Crystals of two elements: screening for a given density

Which of these 17 crystals of two elements has a density of 9.33 g/cm³, within 0.60 g/cm³? I calculated the density with PBE in VASP 6.6.1, one candidate at a time. I had the mean atomic mass for every candidate beforehand. Here it is:

```
candidate           mean atomic mass (u)
GaIr3 (Cmmm)                       161.6
Na2Sc (I4/mcm)                      30.3
Be4Se3 (P-42m)                      39.0
SnTe3 (ReO3 type)                  125.4
Ca2Sc (P6/mmm)                      41.7
CoSn (WC type)                      88.8
BePt3 (Cu3Au type)                 148.6
Al3Au (I4/mmm)                      69.5
BaB2 (P6/mmm)                       53.0
Cu3Sb2 (P6/mmm)                     86.8
Ba3Al5 (P6_3/mmc)                   68.4
Zr7B (P-6m2)                        81.2
TlH2 (I4/mmm)                       68.8
MoGe (P4/mmm)                       84.3
ScOs3 (Pm-3n)                      153.9
Al2C3 (P4/mbm)                      18.0
SrAl3 (P6/mmm)                      42.1
```

Earlier results for crystals of two elements show that those with a higher mean atomic mass mostly have a higher density. I used this to guide the choice.

The search starts at Al2C3, whose density is 2.76 g/cm³.

To bring the value up I chose Al3Au, with a higher mean atomic mass (69.5 u). It gives 6.91 g/cm³.

From a linear estimate over the last two runs, the mean atomic mass should be about 99.5 u. The closest remaining candidate is CoSn at 88.8 u, which gives 8.84 g/cm³.

That matches the target of 9.33 g/cm³ within the tolerance, so this crystal is the one, found after three runs.